### Finding the biaxial strain in the (001) plane that gives NiIrGe2 (Pmn2_1) the wanted density

For NiIrGe2 (Pmn2_1), I'm looking for the biaxial strain in the (001) plane that gives a density of 11.228 g/cm³ ± 0.020 g/cm³, using PBEsol in GPAW 26.7.0. For this check, the available settings are -2, -1, 0, +1 and +2 %, so the answer has to come from one of those.

Starting point 0 %, result 11.412 g/cm³. The value so far is too high. Since stretching a crystal usually lowers its density, the next run goes to +1 %, which gives 11.317 g/cm³.

Drawing a straight line through the last two results puts the target near +1.9 %. I ran the nearest setting, +2 %, and got 11.228 g/cm³. That meets the target of 11.228 g/cm³ within the tolerance. The search is finished.